We look for a minimum direct gap of 0.296 eV, within 0.060 eV, among 8 crystals that contain aluminium. Each candidate is calculated in turn with PBE in VASP 6.6.1.

From previous calculations, the mean nearest-neighbour distances of the candidates are:

| candidate | structure | mean nearest-neighbour distance (Å) |
|---|---|---|
| ScAlN2 | C2 | 2.08 |
| Al3In2Sb4As | Imm2 | 2.69 |
| Al2CS | R3m | 2.04 |
| YAlO3 | cubic perovskite | 2.01 |
| AlGaCu2S4 | I-4 | 2.30 |
| Al2Ga2BP5 | R3m | 2.26 |
| Sc4Al2GaN7 | I4mm | 2.07 |
| ScAlN2 | P-3m1 | 2.14 |

Among crystals that contain aluminium, a larger mean nearest-neighbour distance has mostly gone with a smaller minimum direct gap in earlier results. The search uses this to pick candidates. We start with YAlO3. Its minimum direct gap comes out as 3.445 eV. Too high, so a larger mean nearest-neighbour distance is wanted next. Al3In2Sb4As, with 2.69 Å, gives 0.316 eV. So this crystal meets the target 0.296 eV, and no further candidates need to be checked.